Which strain along [010] under uniaxial stress gives In5Cu3Sn3Sb (Amm2) a volume per atom of 24.812 Å³ within 0.006 Å³? Runs with PET-OMat-S in UPET answer this. Only the settings -0.8, 0, +0.8 and +1.6 % are available for runs.

The first run, at 0 %, gives 24.735 Å³. The value so far is too low. Since stretching a crystal usually gives it more volume, the next setting is +1.6 %, which gives 24.808 Å³. That matches 24.812 Å³ within tolerance, and the search stops here, after two runs.